## Dependence of the band gap of WMoSe2S2 (P-6m2) on strain along [1-100] under uniaxial stress

This section determines the strain along [1-100] under uniaxial stress at which the band gap of WMoSe2S2 (P-6m2) reaches 0.69 eV, within 0.01 eV. The question is answered by calculations with PBE in VASP 6.6.1. Prior to these calculations, the structures were relaxed with PBE+D3(BJ). Calculations can be performed only at the following settings: -1, -0.5, 0, +0.5 and +1 %.

The first run, at +0.5 %, gives 0.57 eV. As the value is too low and the direction of change is not yet known, a second run at 0 % is performed, with a result of 0.61 eV.

A straight line through the last two runs reaches the target at about -1.00 %. The nearest available setting is -1 %, which gives 0.69 eV. This agrees with the target within the tolerance, so no further calculation is required.